## Matching a set formation energy within crystals that contain molybdenum

Among 11 crystals that contain molybdenum, the search looks for a formation energy of -0.54 eV/atom, within 0.02 eV/atom. Each candidate receives its own calculation with SevenNet-0 in SevenNet. The following table lists the mean atomic mass of each candidate, which is already known.

| candidate | mean atomic mass (u) |
|---|---|
| TaWMo (I4mm) | 153.58 |
| HfMo3N4 (P-3m1) | 65.30 |
| HfTiMo2Si8 (P2) | 53.58 |
| W2MoSiGe5 (C2) | 94.98 |
| WMo2 (P-3m1) | 125.25 |
| AgMo3 (Cmmm) | 98.93 |
| NiMo (P4/mmm) | 77.32 |
| W5MoSi3C3 (P31m) | 94.62 |
| Mo3B2 (P4/mbm) | 61.89 |
| NbMo2 (CdI2 type) | 94.94 |
| Fe2MoB4 (Immm) | 35.84 |

In earlier results for crystals that contain molybdenum, the formation energy is mostly higher when the mean atomic mass is higher. The candidates are chosen with this in mind.

Starting with Mo3B2, the search obtains -0.48 eV/atom. The result exceeds the target. The search moves to a lower mean atomic mass and takes HfTiMo2Si8 (53.58 u), which gives -0.54 eV/atom. With this match, the search concludes after two runs.